Task: find the pressure that gave Ag2Ge2O3 (R-3m) a change in volume per atom of −3.28 %, to within 0.20 %. The calculations were done with PET-OMAD-S in UPET 0.3.1. Runs could be carried out only at 1.5, 3, 4.5 and 6 GPa, so the search was restricted to these settings.

At 1.5 GPa, the first calculation gave −1.78 %.

With the first run at the end of the available range and its result too high, every remaining candidate lay on one side. We took 3 GPa next and obtained −3.36 %. This was within the tolerance of the target, and the search ended after two runs.